A Fermi velocity to order: picking from crystals that contain tellurium

The goal is a crystal with a Fermi velocity of 2.84 ×10⁵ m/s, within 0.30 ×10⁵ m/s, from a pool of 8 crystals that contain tellurium. Calculations with PBE, run in Quantum ESPRESSO 7.5, check the candidates one by one.

Earlier calculations supply one number per candidate, the mean nearest-neighbour distance:

| candidate | structure | mean nearest-neighbour distance (Å) |
|---|---|---|
| In2TeO | R-3m | 2.70 |
| Mn2TeO | P3m1 | 2.18 |
| Pd2TeSe | P-6m2 | 2.75 |
| In2PTe | R-3m | 2.88 |
| HgCdTe2 | P-6m2 | 2.83 |
| BiTe | rock salt | 3.25 |
| MnTe | rock salt | 2.88 |
| MnCrTe2 | P4/mmm | 2.87 |

A pattern from earlier results for crystals that contain tellurium helps here: those whose mean nearest-neighbour distance is larger mostly have a Fermi velocity that is higher. For In2PTe, the first candidate, the result is 11.06 ×10⁵ m/s. Since the result is too high, the search turns to Mn2TeO, whose mean nearest-neighbour distance is smaller at 2.18 Å. Its result is 2.95 ×10⁵ m/s. This crystal meets the target, and the search stops here.